To find a crystal among 12 crystals that contain aluminium with a shear modulus of 79 GPa (within 3 GPa), I calculated candidates one at a time using SevenNet-l3i5 in SevenNet 0.13.0.

Here is the mean nearest-neighbour distance for each candidate, taken from earlier calculations:

| candidate | mean nearest-neighbour distance (Å) |
|---|---|
| Ce2TiAlO6 (P4/mmm) | 2.07 |
| AlInTe2 (R-3m) | 2.99 |
| ZnAlFe2Co4 (P4/nmm) | 2.45 |
| Sc3AlN4 (Pm-3m) | 2.22 |
| YScAl4 (Pmma) | 2.87 |
| V12AlSn3 (Fm-3) | 2.49 |
| SrZnAlSi2 (P3m1) | 2.65 |
| AlNiAg (R3m) | 2.51 |
| Y6AlN7 (C2/m) | 2.32 |
| Al4NiCu (P4/mmm) | 2.47 |
| TiNbAl5Co (P4/mmm) | 2.71 |
| NbAlPb2O6 (Fm-3m) | 2.13 |

Going by earlier results for crystals that contain aluminium, those with a larger mean nearest-neighbour distance mostly have a lower shear modulus. This guides which one to try.

For AlNiAg, the first candidate, the calculation gives 27 GPa.

Too low. Moving to a smaller mean nearest-neighbour distance, the next candidate is NbAlPb2O6 at 2.13 Å, giving 78 GPa.

Close enough: this is the crystal that was wanted.